We look for the thickness of a film with (100) faces at which RuO2 (rutile) has a mean nearest-neighbour distance of 1.9148 Å, within 0.0010 Å, using r2SCAN calculations in VASP. Calculations are available only at the following settings: 4.5, 6.7, 8.9 and 11.2 Å.

A first calculation at 6.7 Å yields 1.9105 Å. This is too low, and one run does not show which way to go. A second run at 11.2 Å gives 1.9213 Å. With the target between the values at 6.7 Å and 11.2 Å, the setting 8.9 Å is tried. It yields 1.9148 Å. Here the result meets the tolerance, and the search ends.